The aim is to find the strain along [001] under uniaxial stress that gives TaNbO5 (Pmm2) a minimum direct gap of 2.52 eV, within 0.01 eV. This is worked out with a series of calculations using PBE in GPAW 26.7.0. Results can be obtained for -3, -2, -1 and 0 % and nothing in between.

To begin with, a run at 0 % gives 2.57 eV. The opening run sat at one end of the range of settings, and its value was too high. With only one direction left to explore, we move to −2 %, which produces 2.48 eV. Drawing a straight line through the last two results puts the target near −1.1 %. We take −1 %, the closest setting on offer, and get 2.52 eV. That is close enough, and the search ends.